The question is which share of Mg replaced by Cd gives MgZnO2 (R3m) a lattice parameter a of 3.3248 Å, within 0.0060 Å. It was answered by calculations with PBEsol in GPAW. Bear in mind that we can only look at 0, 33.3, 66.7 and 100 %, since those are the settings for which runs can be done here.

The search begins at 0 %, which gives 3.2346 Å. The first run sat at one end of the available settings and its value came out too low. That leaves only the settings on one side, so the next run uses 66.7 %, which gives 3.3228 Å. That meets the target within the tolerance, which ends the search after two runs.